At what pressure does FeF2 (rutile) reach a lattice parameter c of 3.31 Å, within 0.01 Å? I worked it out with PBE+U calculations in the unnamed plane-wave code. For this I'm restricted to runs at 0, 5, 10 and 15 GPa.

First I tried 0 GPa. That gives 3.34 Å. The current value is too high. I went to 10 GPa because pressure usually shortens the lattice parameters, and that run returned 3.29 Å. A linear estimate from the last two runs gives roughly 6.0 GPa, so the next run was at 5 GPa, the closest I can do, with 3.31 Å. That falls inside the tolerance, and the search took three runs in total.

If it helps, all the runs mentioned above are collected below, oldest first.

```
pressure (GPa)  c (Å)
0                3.34
10               3.29
5                3.31
```